Selecting from crystals of space group Imm2 that contain phosphorus by Debye temperature

We search 15 crystals of space group Imm2 that contain phosphorus for a Debye temperature of 326.55 K within 7.00 K, calculating each candidate separately with PET-MAD-S 1.6 in UPET. The mean atomic mass is available in advance for every candidate and appears in the table below.

```
candidate	mean atomic mass (u)
In3SbAsP	95
Al3In2As3P2	60
In5As3P2	86
Ga3AsPN	55
In3As2P	88
GaIn2P3	65
In3AsPN	77
Ga2InAsP2	65
Al2In3P5	55
AlGa2As2P	58
Al6BAs6P	47
Al2In6Sb2As5P	87
Al3AsPN	33
Al2GaSb2P	66
AlIn2SbP2	73
```

This trend holds for crystals of space group Imm2 that contain phosphorus in earlier results: as the mean atomic mass gets higher, the Debye temperature mostly gets lower. It guides which candidate comes next.

AlGa2As2P comes first and gives a Debye temperature of 368.14 K. That is too high, so the next candidate has a higher mean atomic mass: Al2GaSb2P, at 66 u. It gives 312.67 K. Too low, so we choose GaIn2P3, whose mean atomic mass is lower at 65 u. Its result is 326.43 K. The result falls within the tolerance of the target, so this crystal is the one sought, found after three runs.